Calculations with PBEsol, performed in VASP, are used to find the strain along [010] under uniaxial stress at which Zn6TeSe3S2 (Cm) has a volume per atom of 22.033 Å³, allowing a deviation of 0.020 Å³. Calculations are available only at the settings -3.6, -2.4, -1.2 and 0 %.

The first run, at -2.4 %, gives 21.908 Å³.

At this stage the value was too low. It is known that stretching a crystal usually gives it more volume. The search therefore turned to -1.2 %, and the result was 22.023 Å³. This meets the target of 22.033 Å³ within the tolerance, and the search concludes after two runs.